## Bulk modulus across crystals that contain bromine: finding a match to the target

The question is which of 13 crystals that contain bromine has a bulk modulus of 23.9 GPa, within 2.0 GPa. The bulk modulus is calculated for one candidate at a time with SevenNet-l3i5 in SevenNet 0.13.0.

The candidates and their mean nearest-neighbour distances, as obtained in earlier calculations, are as follows:

| candidate | mean nearest-neighbour distance (Å) |
|---|---|
| KTlBr2 (P-3m1) | 3.38 |
| Cs2HfI3Br3 (R3m) | 3.04 |
| LiNiBrO6 (P312) | 1.87 |
| CsRbBr2 (P4/mmm) | 3.70 |
| Mg2SnPBr3 (P4/mmm) | 2.80 |
| CsKSn2Br6 (P4/mmm) | 3.16 |
| FeBiBr (Pmn2_1) | 2.53 |
| Rb2KTi3P3Br6 (P-62m) | 2.68 |
| CuBr (wurtzite) | 2.46 |
| Cs2AgPBr6 (P4/mmm) | 2.88 |
| Cs2TiI3Br3 (R3m) | 2.95 |
| Cs2Rb3KBr6 (Cmmm) | 3.63 |
| Ta2Br (C2/m) | 2.77 |

Since earlier results for crystals that contain bromine show that a larger mean nearest-neighbour distance mostly comes with a lower bulk modulus, that relation is used to decide which candidate to try.

Cs2TiI3Br3 was calculated first and gives a bulk modulus of 7.4 GPa. The value falls short, so the next choice is Ta2Br, whose mean nearest-neighbour distance of 2.77 Å is smaller. Its result is 142.5 GPa. A straight line through the last two results puts the target at a mean nearest-neighbour distance of about 2.93 Å. Of the remaining candidates, Cs2AgPBr6 comes closest at 2.88 Å, and it gives 22.5 GPa. Since this meets the target value 23.9 GPa, the search is finished.